## Tuning the volume per atom of BAs (wurtzite) by biaxial strain in the (0001) plane

BAs (wurtzite), volume per atom. Want 13.83 Å³, within 0.05 Å³. Will scan biaxial strain in the (0001) plane. WC calculations in GPAW. We can compute at -2, -1, 0, +1 and +2 % and at no other settings.

First run at 0 %: 13.60 Å³. The result is too low. From physics, stretching a crystal usually gives it more volume. So the search goes to +2 %. It gives 14.11 Å³. From a straight line through the last two results: about +0.9 %. Nearest setting, +1 %, gives 13.86 Å³. Close enough to 13.83 Å³. Search done after three runs.